Which of 8 crystals that contain carbon has a density of states near the Fermi level of 0.26 states/eV per atom, within 0.01 states/eV per atom? The search answers this by calculating one candidate at a time with LDA+SOC in VASP. Before these calculations, all structures were relaxed with r2SCAN. For every candidate, the mean atomic mass is already known. It is given in the table below.

```json
[
  {"candidate": "WMoSiC", "structure": "Pmm2", "mean atomic mass (u)": 80.0},
  {"candidate": "VMo2SiC4", "structure": "P3m1", "mean atomic mass (u)": 39.9},
  {"candidate": "NbWSiC", "structure": "Pmm2", "mean atomic mass (u)": 79.2},
  {"candidate": "TiMo2SiC4", "structure": "P3m1", "mean atomic mass (u)": 39.5},
  {"candidate": "HfMo2SiC4", "structure": "P3m1", "mean atomic mass (u)": 55.8},
  {"candidate": "Nb4MoCN4", "structure": "P3m1", "mean atomic mass (u)": 53.6},
  {"candidate": "VWSiC", "structure": "Pmm2", "mean atomic mass (u)": 68.7},
  {"candidate": "TaMo2SiC4", "structure": "P3m1", "mean atomic mass (u)": 56.1}
]
```

Among crystals that contain carbon, a higher mean atomic mass mostly goes with a higher density of states near the Fermi level. The search uses this to pick candidates.

The search starts with WMoSiC. The result is 0.49 states/eV per atom. The value is above the target. The next candidate should have a lower mean atomic mass. HfMo2SiC4 has 55.8 u, and it gives 0.23 states/eV per atom. A linear estimate gives about 58.6 u for the mean atomic mass. Among the remaining crystals, TaMo2SiC4 at 56.1 u is nearest. It gives 0.27 states/eV per atom. The tolerance is met. The search ends after three runs.